Which of 12 crystals of space group Immm has a volume per atom of 10.560 Å³, within 0.100 Å³? The volume per atom is calculated with LDA in VASP, one candidate at a time.

For each candidate, the mean atomic mass is already available:

| candidate | mean atomic mass (u) |
|---|---|
| Mg4HgO5 | 37.8 |
| Zr2GeSnO8 | 41.8 |
| Hf2SiSnO8 | 52.6 |
| Ti2NbWO8 | 41.7 |
| Mg4ZnO5 | 24.3 |
| Mg4CdO5 | 29.0 |
| SiGe2SnO8 | 35.0 |
| NiRu2 | 86.9 |
| Sc3CoC4 | 30.2 |
| TaNb2CN2 | 67.8 |
| Rb2PdTe2 | 106.5 |
| Zr2HfTiO8 | 44.7 |

Among crystals of space group Immm, a higher mean atomic mass has mostly gone with a larger volume per atom in earlier results, and the search uses this as a guide.

The first candidate is NiRu2, with a volume per atom of 12.185 Å³. This is too high, so the next candidate has a lower mean atomic mass: TaNb2CN2, at 67.8 u. It gives 10.536 Å³. This is the crystal that was looked for, and the search stops here.